### A search over biaxial strain in the (010) plane for the wanted volume per atom of GeSnSb4Se8 (Cm)

Which biaxial strain in the (010) plane brings the volume per atom of GeSnSb4Se8 (Cm) to 27.3 Å³? We accept anything within 0.1 Å³. To find out, we run PBEsol in GPAW. There are runs at -3, -1.5, 0, +1.5 and +3 %. Those are the only settings we can use.

We start at 0 %. The result is 26.9 Å³. The value came out too low. What we know is that stretching a crystal usually gives it more volume. So +3 % is the sensible next step. It gives 28.4 Å³.

Draw a straight line through the last two runs. It hits the target at about +0.8 %. The nearest setting we can use is +1.5 %, and it gives 27.6 Å³. The search ends without a match. The results for 0 % and +1.5 % lie on either side of 27.3 Å³. These settings are neighbours, and neither is within the tolerance. +1.5 % is closest, with 27.6 Å³. Between them, a straight line crosses the target at about +0.9 %.